### Finding the biaxial strain in the (0001) plane that gives Ba2Hf2P3Cl3 (P-6m2) a chosen volume per atom

Our question is at what biaxial strain in the (0001) plane the volume per atom of Ba2Hf2P3Cl3 (P-6m2) reaches 22.42 Å³, allowing a tolerance of 0.10 Å³. To answer it, we run calculations with PET-OMAD-S in UPET. Only -4.5, -3, -1.5 and 0 % are available as settings for the runs, and any answer must be chosen from among them.

At 0 %, the starting point of the search, the result is 23.68 Å³.

Since the result so far is too high and since stretching a crystal usually gives it more volume, the sensible next step is -3 %. Running it gives 22.65 Å³.

We moved the right way, but the target has not been reached yet. The next run, further on at -4.5 %, gives 22.15 Å³.

Since -4.5 % and -3 % are neighbours and the target 22.42 Å³ lies between their results, there is nothing left to try, and neither result is close enough. The best we can offer is -3 %, with 22.65 Å³. A straight line through the two results reaches the target at roughly -3.7 %.